# Finding the share of Se replaced by S that gives Cu2HgSnSe4 (I-42m) a chosen mean nearest-neighbour distance

Task: find the share of Se replaced by S at which Cu2HgSnSe4 (I-42m) has a mean nearest-neighbour distance of 2.3817 Å, give or take 0.0040 Å. Each run uses r2SCAN in VASP 6.6.1. The available settings are 0, 25, 50, 75 and 100 %. No others can be run.

We start at 25 %. The result is 2.3996 Å.

That is too high. One run cannot show which way to go, so we try a second setting, at 0 %. It gives 2.4738 Å.

The last step was in the wrong direction. We try 50 % instead, on the other side, which gives 2.3914 Å.

Closer, but not there yet. Going further, to 75 %, gives 2.3692 Å.

The search ends without a match. Results for the neighbouring settings 50 % and 75 % bracket 2.3817 Å, but neither is close enough. We keep 50 %, which gives 2.3914 Å. A straight line between them meets the target near 61 %.